We look for the biaxial strain in the (001) plane at which BaTiGe (P4/nmm) has a density of 4.33 g/cm³. A difference of 0.01 g/cm³ is allowed. The runs use PBE in VASP. Only a fixed set of settings can be used. These are -1.6, -0.8, 0, +0.8 and +1.6 %.

The first setting is 0 %. It gives 4.41 g/cm³. So far the result is too high. Because stretching a crystal usually lowers its density, the next setting is +1.6 %. It gives 4.33 g/cm³. The value matches 4.33 g/cm³ within the tolerance, and no further run is needed.